Using PBE+D3(BJ) in the unnamed plane-wave code, we look for the number of layers at which PtSeS (P3m1) reaches an energy above the bulk of 0.72 J/m², allowing 0.01 J/m² either way. The available settings are 1, 2, 3 and 4 layers, and no others can be run.

The first run, at 1 layer, gives 0.65 J/m².

The first run already used the setting at one end of the range, and the result came out too low. That leaves only the settings on one side, so the next run uses 2 layers, which gives 0.72 J/m².

This is close enough to the target of 0.72 J/m², which ends the search after two runs.